The target is a maximum zone-centre vibration frequency of 297 cm⁻¹ for Ga2TeSe (single layer), within 1 cm⁻¹. The setting to vary is the share of Se replaced by S. Each run uses PBE in GPAW. We can run the calculation at 0, 33.3, 66.7 and 100 % only.

Start at 33.3 %. The result is 292 cm⁻¹. The result is too low. To find which way to go, the next run is at 0 %. It gives 284 cm⁻¹. The last two runs give a straight line. It reaches the target at about 54 %. We run at 66.7 %, the nearest setting, and get 297 cm⁻¹. The result is close enough to 297 cm⁻¹. The search ends after three runs.